The goal is to find, among 13 crystals of space group I-4m2, one with a transverse speed of sound of 2.39 km/s to within 0.03 km/s. We compute the transverse speed of sound candidate by candidate, using Stillinger-Weber in LAMMPS.

Here is the mean atomic mass of each candidate, which is already known:

| candidate | mean atomic mass (u) |
|---|---|
| ZnHg4S5 | 103 |
| Zn4HgS5 | 62 |
| Hg5Te4Se | 159 |
| Cd5TeSe2S2 | 91 |
| Cd2HgSeS2 | 95 |
| Hg5Se2S3 | 126 |
| Zn5Te4Se | 92 |
| ZnHg2Se3 | 117 |
| Zn5Se4S | 67 |
| Zn5Te3Se2 | 87 |
| Cd3Te2Se | 112 |
| Cd7Se2S5 | 79 |
| Cd5Te4Se | 115 |

We can lean on earlier results here. For crystals of space group I-4m2, a higher mean atomic mass mostly comes with a lower transverse speed of sound. First up is Cd5Te4Se, at 1.92 km/s. Below the target. Next is Cd7Se2S5, whose mean atomic mass is lower at 79 u, giving 2.73 km/s. If the change between the last two results were linear, the target would sit at a mean atomic mass of about 94 u. Among those left, Cd2HgSeS2 is closest at 95 u. It gives 2.29 km/s. Drawing a straight line through these two points, the target falls near a mean atomic mass of 91 u. Closest among the remaining crystals is Cd5TeSe2S2 (91 u), which gives 2.37 km/s. That matches 2.39 km/s, so the search ends here after four runs.